**Tuning the mean nearest-neighbour distance of TaW2Si4Ge2 (Cm) by strain along [100] under uniaxial stress**

The aim here is to find the strain along [100] under uniaxial stress at which the mean nearest-neighbour distance of TaW2Si4Ge2 (Cm) reaches 2.619 Å, within 0.004 Å. The calculations use r2SCAN in VASP. The settings available for the runs were -2, -1, 0, +1 and +2 %, and no others.

The search begins at 0 %, with a result of 2.642 Å. The value so far is too high. Since stretching a crystal usually moves its atoms apart, the next setting should lie on the side that corrects this, so we try -2 %, which gives 2.606 Å. A straight line through the last two runs reaches the target at about -1.3 %. The nearest available setting is -1 %, which gives 2.627 Å. Neither -2 % nor -1 % brings the result within the tolerance, although the target of 2.619 Å lies between the two, and no setting sits between them. The best we can do is -1 %, which gives 2.627 Å. Drawing a straight line between the two results, the target would be reached at about -1.4 %.